For MgZn2O3 (Imm2), the question was at which thickness of a film with (010) faces its mean nearest-neighbour distance would equal 1.9703 Å, within 0.0030 Å. It was answered with PBE calculations run in VASP 6.6.1. The calculations could be set up only at the following settings: 4.9, 9.8, 14.7 and 19.6 Å.

The first calculation was done at 4.9 Å and gave 1.9037 Å.

Starting from an extreme setting gave a value that was too low. With every remaining setting on one side, 9.8 Å was tried next, and the result was 1.9461 Å.

The direction was right, but the target was not yet reached, so 14.7 Å came next and gave 1.9619 Å.

The step had been in the right direction but too short. A run at 19.6 Å, further along, gave 1.9693 Å.

With 1.9693 Å at 19.6 Å, the target was met and the search stopped after four runs.